**Selecting among films that contain sulfur by ionisation energy**

Target: an ionisation energy of 4.0 eV, within 0.1 eV, among 10 films that contain sulfur. Each candidate is calculated with r2SCAN in VASP, one after the other.

The table below collects the mean nearest-neighbour distance of all candidates, as obtained in earlier calculations.

| candidate | crystal structure | film | mean nearest-neighbour distance (Å) |
|---|---|---|---|
| Ba2MgSO6(110) | Fm-3m | 11.0 Å | 1.944 |
| BaS(11-20) | NiAs type | 6.6 Å | 3.058 |
| K2S3(100) | Cmc2_1 | 14.3 Å | 2.506 |
| Zn2TeS(11-20) | R3m | 8.1 Å | 2.366 |
| MgPb3S4(10-10) | R-3m | 3.5 Å | 2.560 |
| Zn5SeS4(100) | Imm2 | 3.8 Å | 2.259 |
| NaS(11-20) | P6_3/mmc | 11.2 Å | 2.462 |
| CaSO4(100) | Cmcm | 7.0 Å | 1.619 |
| Zn3SeS2(010) | Imm2 | 11.6 Å | 2.312 |
| CdPbSeS(10-10) | P6_3mc | 7.1 Å | 2.640 |

Among films that contain sulfur, a larger mean nearest-neighbour distance mostly goes with a lower ionisation energy, according to earlier results. This guides the choice of candidates. First calculated is Zn5SeS4(100). Its ionisation energy comes out as 6.3 eV. Since the value is above the target, a crystal with a larger mean nearest-neighbour distance is chosen next. This is CdPbSeS(10-10), at 2.640 Å, and it gives 5.5 eV. The result lies above the target. Next is BaS(11-20), whose mean nearest-neighbour distance of 3.058 Å is larger, and the calculation gives 4.0 eV. That is within the tolerance, which ends the search with this crystal.